## Lattice parameter c of BN (P-6m2) as a function of share of B replaced by Al

For BN (P-6m2), the lattice parameter c depends on the share of B replaced by Al. This search finds the share of B replaced by Al that gives a lattice parameter c of 6.47 Å, within 0.03 Å. The calculations are done with rev-vdW-DF2 in VASP. Runs are possible only at the following settings: 0, 33.3, 50 and 83.3 %.

At 50 %, the first run gives 6.15 Å. The result lies below the target. The direction of change is not yet known. The next run, at 83.3 %, gives 5.90 Å.

The linear estimate through the two latest points is 7 %. Rounded to an available setting, this is 0 %. The calculation there gives 6.48 Å. This meets the tolerance. The workflow ends the search.

The following table summarizes every run. Rows follow the order in which the runs were made.

```
share replaced (%)  c (Å)
50                   6.15
83.3                 5.90
0                    6.48
```